**Tuning the volume per atom of SiGe (Pmm2) by biaxial strain in the (001) plane**

Here we look for the biaxial strain in the (001) plane at which the volume per atom of SiGe (Pmm2) equals 22.495 Å³, within 0.060 Å³, based on PBE calculations in CP2K 2026.2. Runs are available only at the following settings: -1.5, 0, +1.5 and +3 %.

Starting at 0 %, the calculation gives 22.051 Å³. So far the result is too low. It is known that stretching a crystal usually gives it more volume, which points the search toward +3 %. That run gives 22.895 Å³.

A linear estimate from the last two runs points to about +1.6 %. The run is made at +1.5 %, the nearest available setting, and yields 22.477 Å³. That falls within the tolerance, which completes the search in three runs.